Share of P replaced by As needed for a given density in LuScP2 (P4/mmm)

For LuScP2 (P4/mmm), the aim is to locate the share of P replaced by As at which the density equals 7.00 g/cm³ within 0.06 g/cm³. The runs below were done with PBE in VASP 6.6.1. Calculations for this entry are available only at 0, 25, 50, 75 and 100 %.

Starting at 0 %, the calculation gives 5.83 g/cm³. The opening run sat at the end of the available range and fell short of the target. Only one direction is left to try, so 25 % follows, with a result of 6.15 g/cm³. Taking a straight line through the previous two runs, the target falls at about 91 %, and the closest setting that can be used, 100 %, produces 6.98 g/cm³. This result lies within the tolerance, and the search ends.